This section searches 9 crystals of space group Cmmm for a density of 13.4 g/cm³, with a tolerance of 0.1 g/cm³. Each candidate is calculated in turn with PBE using the unnamed plane-wave code.

The mean atomic mass of each candidate is already known and is listed below.

<table>
<tr><th>candidate</th><th>mean atomic mass (u)</th></tr>
<tr><td>Si</td><td>28.1</td></tr>
<tr><td>Si3GeO8</td><td>23.7</td></tr>
<tr><td>Sc3H2</td><td>27.4</td></tr>
<tr><td>Mg5Se</td><td>33.4</td></tr>
<tr><td>CdSn2O3</td><td>66.3</td></tr>
<tr><td>NiO5</td><td>23.1</td></tr>
<tr><td>TaH</td><td>91.0</td></tr>
<tr><td>Ti2P2Te</td><td>57.1</td></tr>
<tr><td>Be4Se3</td><td>39.0</td></tr>
</table>

Earlier results for crystals of space group Cmmm show that those with a higher mean atomic mass mostly have a higher density. This guides the choice of candidates.

The calculation for Si3GeO8, taken first, yields 4.7 g/cm³. To raise the value, the next candidate is TaH, with a higher mean atomic mass of 91.0 u. Its result is 13.4 g/cm³. This crystal matches the target 13.4 g/cm³, so the search stops here after two runs.